Using PBEsol in VASP, we search for the biaxial strain in the (11-20) plane that gives BaO (NiAs type) a volume per atom of 19.757 Å³, within a tolerance of 0.030 Å³. Keep in mind that the runs are limited to -2.4, -1.6, -0.8 and 0 %.

At -0.8 %, the first result is 19.692 Å³.

We are too low at the moment. Recall that stretching a crystal usually gives it more volume. Following that, we try 0 % next, which gives 19.861 Å³. The target of 19.757 Å³ lies between the results for -0.8 % and 0 %, but neither is within the tolerance. The closest is -0.8 %, with 19.692 Å³. A straight line between the two results would reach the target at about -0.49 %.